The minimum direct gap of crystals that contain germanium and the choice of a candidate

The aim is to find, among 9 crystals that contain germanium, one with a minimum direct gap of 3.563 eV within 0.100 eV. Candidates are calculated one at a time with WC in FLEUR. The crystal structures had been relaxed beforehand with a different method, PBEsol. Each candidate's mean atomic mass is known beforehand and given in the table.

```
candidate            mean atomic mass (u)
GePbC2 (P-4m2)                         76
ZrGeO4 (P-42_1m)                       38
CsGeI3 (R3m)                          117
Hf3GeO8 (P-4m2)                        61
Y2Ge2O7 (Fd-3m)                        40
Si5GeN8 (F-43m)                        23
TiGeO4 (Cmmm)                          31
Si3Ge5 (P3m1)                          56
Cs2GeSnCl6 (P4/mmm)                    67
```

The choice is guided by earlier results for crystals that contain germanium: in these, a higher mean atomic mass mostly accompanies a smaller minimum direct gap.

1. First, Si3Ge5 is calculated, giving 0.173 eV.
2. The result falls short of the target, so the search turns to a lower mean atomic mass. With Si5GeN8, whose mean atomic mass is 23 u, the value is 3.495 eV.

With the target at 3.563 eV, this result is close enough, and the search concludes with this crystal.